What pressure brings the mean nearest-neighbour distance of TiO2 (P4_2/nmc) to 1.9046 Å? We accept anything within 0.0004 Å and find it with LAK calculations in VASP. The list of possible settings is short: 0, 4, 8 and 16 GPa. Nothing outside that list can be run.

First we try 4 GPa. The result is 1.9025 Å.

The value so far is too low. We know that pressure usually brings the atoms closer together, so the next setting should be on the side this points to. That is 0 GPa, and it gives 1.9044 Å.

This is close enough to 1.9046 Å, and we can stop after two runs.